For CuBC4N4 (P-43m), the biaxial strain in the (111) plane is to be found at which the volume per atom equals 15.25 Å³ within 0.02 Å³. Runs are made with PBEsol in the unnamed code. Runs are limited to the following settings: -2.4, -1.2, 0, +1.2 and +2.4 %.

At 0 %, a value of 15.48 Å³ is obtained. So far the value is too high. It is known that stretching a crystal usually gives it more volume, and the search is therefore moved to -1.2 %, where 15.38 Å³ results.

A linear estimate from the last two results places the target near -2.8 %. The closest setting available is -2.4 %, which yields 15.25 Å³. The tolerance is met, and no further runs are needed. In all, three runs were made.